## Search for a given band gap in crystals of space group C2

Target: a band gap of 1.4 eV, within 0.2 eV, among 10 crystals of space group C2. Candidates are computed in turn with HSE06@PBE in GPAW. The structures were relaxed beforehand with PBEsol, a different method.

The mean atomic mass of each candidate is already known:

```
candidate     mean atomic mass (u)
LaLuSi2O7                    43.82
MgZnCd4O6                    52.94
Al2Ga4SbAs4P                 65.44
MgZnO2                       30.42
Ga3SbAs2                     80.13
TaNbAl2S8                    48.69
Y4TaNb2SbO16                 45.84
GeC3O8                       19.72
ZrSnSe2S2                    72.00
Si3TeO8                      28.32
```

For crystals of space group C2, earlier results suggest that the band gap is mostly smaller where the mean atomic mass is higher, so the choice follows the mean atomic mass.

First up is GeC3O8, at 6.0 eV.

The result is too high. Next comes Al2Ga4SbAs4P, whose mean atomic mass is higher (65.44 u). It gives 1.3 eV.

This crystal is the one the search was looking for.